The task is to find, among 13 crystals of three elements, a crystal whose band gap is 3.01 eV within 0.10 eV. Each candidate is calculated in turn with LDA, using Quantum ESPRESSO. The crystal structures had been relaxed beforehand with PBE. The table lists the candidates together with their mean atomic masses, which are already known.

```
candidate  structure  mean atomic mass (u)
Hf3TiO8         C222                 59.28
LaAlO3          Imma                 42.78
MoSiGe          I4mm                 65.55
TaNb5N6        P-6m2                 60.79
Zn3SiO5       P4/nmm                 33.80
TiSi3O8         C2/m                 21.68
BaMgTe4       P2_1/c                112.01
In2PN          P-4m2                 68.66
TaNbC2         P-6m2                 74.47
AlGa5N6         P31m                 38.30
TaNbN2            C2                 75.47
NbRu2N2          R3m                 64.61
GaBO3           R-3c                 25.71
```

Earlier results for crystals of three elements show that those with a higher mean atomic mass mostly have a smaller band gap. We use this to guide the choice.

The search opens with LaAlO3, which gives 3.73 eV. To bring the value down, we move to Hf3TiO8, whose mean atomic mass of 59.28 u is higher. Its result is 2.95 eV. This is the crystal we were looking for, so the search ends here.